Target: a strain normal to the plane of 1.207 % for Si2GeSn (P-4m2), within 0.100 %. To get there, the biaxial strain in the (001) plane is changed and each run is calculated in VASP with PBE. The available settings are -1.5, -0.75, +0.75 and +1.5 %, and no others can be run.

Starting at +0.75 %, the calculation gives -0.574 %. So far the value is too low. Known from physics: a crystal that is stretched in a plane usually gets thinner across it. Next run uses -0.75 % and gives 0.571 %. The last two runs, joined by a straight line, put the target near -1.58 %. Next is -1.5 %, the nearest available, with 1.137 %. That is within the tolerance of the target, so the search stops here.